We wish to determine the biaxial strain in the (001) plane that brings the volume per atom of CoCuAg2 (Pmm2) to 14.605 Å³, to within 0.040 Å³. The calculations are made in LAMMPS with EAM. Only the settings -3, -1.5, 0, +1.5 and +3 % are available for the calculations.

A first calculation is made at -1.5 %. The result is 14.407 Å³. The value so far is too low. We know that stretching a crystal usually gives it more volume, so the next setting to try is 0 %. It gives 14.587 Å³. The value agrees with the target of 14.605 Å³ within the tolerance, which concludes the search after two runs.